**Screening crystals of space group P4/mmm that contain sulfur for a target volume per atom**

Goal: find which of 15 crystals of space group P4/mmm that contain sulfur has a volume per atom of 15.82 Å³, within 0.70 Å³. We calculate the volume per atom one candidate at a time with PBE in VASP 6.6.1.

The mean atomic mass is already known for every candidate:

```
candidate   mean atomic mass (u)
Cd6TeSe2S3                    88
Li3SeS2                       27
MgCdS2                        50
MgHg3Pb2S6                   103
CaIrSO2                       59
Li5CuSO2                      18
Pb4Te2SeS                    149
PrAlSO2                       46
VCdSO2                        45
SiH2S                         16
PrVSO2                        51
Sr2SeS                        72
Zn3CdTe2S2                    78
CaSn3Se2S2                    77
Sr2TiNbS6                     51
```

The choice follows a trend from earlier results: in crystals of space group P4/mmm that contain sulfur, the mean atomic mass and volume per atom mostly rise together, so a higher mean atomic mass points to a larger volume per atom.

Starting candidate VCdSO2. Result: 14.33 Å³.

Too low. We pick PrVSO2 with a higher mean atomic mass of 51 u and obtain 14.58 Å³.

That is too low, so we move to a crystal with a higher mean atomic mass: Sr2SeS, at 72 u. It gives 29.59 Å³.

We need a lower value and turn to CaIrSO2, with a lower mean atomic mass of 59 u. It returns 15.65 Å³.

That matches 15.82 Å³, and the search ends with this crystal after four runs.